### Pressure as a means of setting the mean nearest-neighbour distance of Ta3W2C5 (R-3m)

Using VASP with PBEsol, we determine the pressure at which the mean nearest-neighbour distance of Ta3W2C5 (R-3m) comes to 2.1875 Å, allowing a tolerance of 0.0006 Å. Runs are limited to 0, 2, 4 and 6 GPa, and no intermediate settings are available.

A first calculation is made at 0 GPa and gives 2.1917 Å. So far the value is too high. It is known that pressure usually brings the atoms closer together. The search therefore moves to 2 GPa, which gives 2.1878 Å. The result is within the tolerance of the target value, so no further runs are needed.